Picking a crystal by its effective hole mass: a look at crystals that contain aluminium

We are looking for a crystal with an effective hole mass of 0.219 mₑ, within 0.020 mₑ, among 16 crystals that contain aluminium. The effective hole mass of each candidate is calculated with mBJ in VASP 6.6.1, one by one. The crystal structures were relaxed beforehand with PBE, a different method from the one used for these values.

From previous calculations, the candidates have these values of band gap:

| candidate | band gap (eV) |
|---|---|
| AlGa2BAs4 (Pm) | 1.1 |
| Al2Ga2AsP3 (Amm2) | 2.2 |
| Al6P5N (C222) | 1.9 |
| LaAl2BiO6 (P4/nbm) | 3.8 |
| Al2GaIn2P5 (Cm) | 2.4 |
| InAlN2 (R3m) | 1.3 |
| Al2GaInN4 (Pm) | 2.5 |
| Al3Ga2InP6 (Cm) | 2.3 |
| Al2AsP (R3m) | 2.1 |
| AlBPN (P3m1) | 2.3 |
| Sc2AlGaN4 (Pmm2) | 2.3 |
| AlN (wurtzite) | 5.2 |
| Al6SbAs4P (R3) | 2.2 |
| AlGa2As2P (Imm2) | 2.0 |
| ScAlGaN3 (Cmcm) | 2.8 |
| Al8Bi2Sb3As3 (Fmm2) | 1.1 |

Past results for crystals that contain aluminium point the way, since a larger band gap in these crystals has mostly come with a larger effective hole mass.

First up is ScAlGaN3, and its effective hole mass is 0.537 mₑ. The value lies above the target. A crystal with a smaller band gap should help, so InAlN2 (1.3 eV) is next, giving 0.615 mₑ. InAlN2 breaks the rule of thumb. Its result lies further from the target, which shows that the band gap alone does not decide the outcome. To bring the value down toward the target, we pick a crystal with a smaller band gap, namely AlGa2BAs4 with 1.1 eV. It yields 0.213 mₑ. So this is the crystal we set out to find, and it took three runs to get there.